This memo records a search for the biaxial strain in the (0001) plane at which Pt2Si (P-62m) reaches a mean nearest-neighbour distance of 2.37 Å, give or take 0.01 Å. All runs use r2SCAN+SOC in the unnamed plane-wave code. I can run the calculation at -4.5, -3, -1.5 and 0 % and at no other setting.

My first setting was 0 %, which gives 2.41 Å.

Status: the value is too high. From physics, stretching a crystal usually moves its atoms apart. I therefore ran -3 % next, which returned 2.37 Å.

-3 % meets the target with 2.37 Å, so the search ends after two runs.